Target: a Debye temperature of 568.46 K for Mg2Si (antifluorite), within 10.00 K. Variable: share of Mg replaced by Ca. Method: PBE in VASP 6.6.1. Runs can be made only at 0, 12.5, 50 and 100 %. Settings in between cannot be run.

The search begins at 100 %, with a result of 374.77 K. A value that is too low at an end setting leaves one direction open. The search takes that direction. 50 % gives 430.12 K. Right direction, too short a step. So 12.5 % is next. Result: 510.68 K. Not far enough yet. Continuing in the same direction, the run at 0 % gives 568.10 K. The tolerance is met. The search stops here.